Calculations with PET-OMAD-S, performed in UPET, are used to locate the pressure at which TiNbGe4 (F222) has a volume per atom of 14.010 Å³, within 0.090 Å³. Within this study, a crystal can be computed at 0, 5, 10 and 20 GPa only.

Starting at 0 GPa gives a value of 15.690 Å³.

It is well established that pressure lowers the volume per atom. As the current result was too high, the setting 5 GPa was the sensible next choice, and it returned 15.136 Å³.

A linear estimate from the two most recent results points to roughly 15.2 GPa. The closest setting that can be used is 20 GPa, and it yields 13.947 Å³.

That is close enough to the target of 14.010 Å³, so the search stops after three runs.